The aim is to find the strain along [100] under uniaxial stress at which the volume per atom of Mn2Fe2Ni3Pt (Amm2) comes to 12.47 Å³, within 0.01 Å³, using PET-OMat-S calculations in UPET 0.3.1. The accessible settings are limited to -0.5, 0, +0.5 and +1 %, and no intermediate values can be run.

A first run at 0 % yields 12.45 Å³. At this stage the value is too low. Given that stretching a crystal usually gives it more volume, +1 % is the setting to try next, and it gives 12.50 Å³. Drawing a straight line through the last two results points to about +0.40 %. At +0.5 %, the nearest setting available, the result is 12.47 Å³. The target of 12.47 Å³ is met at +0.5 %, with 12.47 Å³, after three runs.